At what strain along [001] under uniaxial stress does the volume per atom of Ga2B3P5 (Imm2) reach 14.296 Å³, within 0.010 Å³? Calculations with PET-OMAD-S+D3(BJ) in UPET 0.3.1 are used to answer this. Calculations are available only at -2.4, -1.2, 0, +1.2 and +2.4 %.

A first calculation at 0 % gives 14.139 Å³. It is known that stretching a crystal usually gives it more volume. With the value so far too low, the search moves to +1.2 %, which yields 14.220 Å³. A straight line through the last two runs reaches the target at about +2.3 %. The nearest available setting is +2.4 %, which gives 14.299 Å³. With this result inside the tolerance, the search is complete after three runs.